### A search of crystals of space group R-3m that contain selenium for a target density

This section shows how to search a set of 13 crystals of space group R-3m that contain selenium for a density of 4.72 g/cm³, within 0.10 g/cm³. The density of each candidate is calculated in turn with PBE in VASP 6.6.1. Before we begin, we collect the known values of mean atomic mass for all candidates in a table.

| candidate | mean atomic mass (u) |
|---|---|
| ZrHfSe4 | 97.60 |
| ZnPbSe2 | 107.63 |
| Pb4Te3Se | 161.32 |
| MgPb3Se4 | 120.22 |
| KCrSe2 | 62.26 |
| Pb2SeS | 131.36 |
| MnCdSe2 | 81.32 |
| MgPbSe2 | 97.36 |
| ZnHgSe2 | 105.98 |
| BaMgSe2 | 79.89 |
| MgZnSe2 | 61.91 |
| BeAu4Se6 | 115.52 |
| CaSnSe2 | 79.18 |

It helps to know a trend seen in earlier results for crystals of space group R-3m that contain selenium: a higher mean atomic mass usually comes with a higher density. We rely on this trend when picking candidates. For the first run we choose KCrSe2, and obtain 4.32 g/cm³. This is too low, so we next choose a crystal with a higher mean atomic mass: CaSnSe2, whose mean atomic mass is 79.18 u. It gives 4.75 g/cm³. This crystal therefore meets the target of 4.72 g/cm³, and the search is complete. It took two runs.